The question here is at which biaxial strain in the (010) plane the density of BN (Fmm2) reaches 2.330 g/cm³, within 0.007 g/cm³. We answer it with LDA calculations in CP2K 2026.2. Keep in mind that runs are possible only at -1.5, -0.75, 0, +0.75 and +1.5 %, and at no other setting.

At +0.75 %, our first calculation comes out at 2.296 g/cm³. Here the physics tells us where to go: stretching a crystal usually lowers its density. Our value is too low, so we step to −0.75 % and get 2.368 g/cm³. If we draw a straight line through the last two points, it hits the target near +0.04 %. So we run at 0 %, the closest available setting, and get 2.332 g/cm³. That falls within the tolerance, so we are done.